Task: find which of 11 crystals of four elements has an effective electron mass of 0.51 mₑ, within 0.02 mₑ. Effective electron mass is calculated one candidate at a time with LDA in SIESTA 5.4.2. All structures had been relaxed with PBE+D3(BJ) before these calculations. For each candidate, the minimum direct gap is available from earlier calculations. The values are as follows.

| candidate | minimum direct gap (eV) |
|---|---|
| Sb4Se3SI4 (Pm) | 1.3 |
| Ga6TeSe3S2 (Cm) | 0.7 |
| Ga5InTe5Se (Cm) | 0.5 |
| In4TeSeS2 (Cm) | 0.3 |
| Al2InB3N6 (Amm2) | 1.9 |
| GaIn3Se2S2 (R3m) | 0.4 |
| HfTi3N4Cl4 (Cmm2) | 0.7 |
| Pt2Sn2SeS7 (P3m1) | 1.2 |
| WMoTe2S2 (P3m1) | 1.4 |
| MgZnSn2O4 (P4mm) | 1.5 |
| HfTi2GeO8 (Pmm2) | 2.1 |

Earlier results for crystals of four elements show that those with a larger minimum direct gap mostly have a larger effective electron mass. This guides the choice of the next candidate. Candidate one, Ga6TeSe3S2, yields 0.12 mₑ. HfTi2GeO8 follows, chosen for its larger minimum direct gap of 2.1 eV. Result: 0.57 mₑ. A straight line through the last two results puts the target at a minimum direct gap of about 1.9 eV. Closest among those left is Al2InB3N6 (1.9 eV), which gives 0.50 mₑ. The target is met within the tolerance, and this crystal ends the search.